Calculations with PBEsol (VASP) are used to find the biaxial strain in the (001) plane that brings the electronic permittivity of PbF2 (Pnma) to 3.696, within 0.007. Calculations are available only at the following settings: 0, +1.2, +2.4 and +3.6 %.

Starting at +3.6 %, the calculation returns 3.617. An extreme setting was tried first. Its result was too low, which leaves only the settings on one side of it. Of these, +1.2 % is run next and gives 3.682. The change was in the right direction but insufficient. Continuing to 0 % gives 3.719. The target of 3.696 falls between the results of the adjacent settings 0 % and +1.2 %, and neither result lies within the tolerance, so no setting qualifies. The best available is +1.2 %, giving 3.682. Interpolating linearly gives an estimate of about +0.7 %.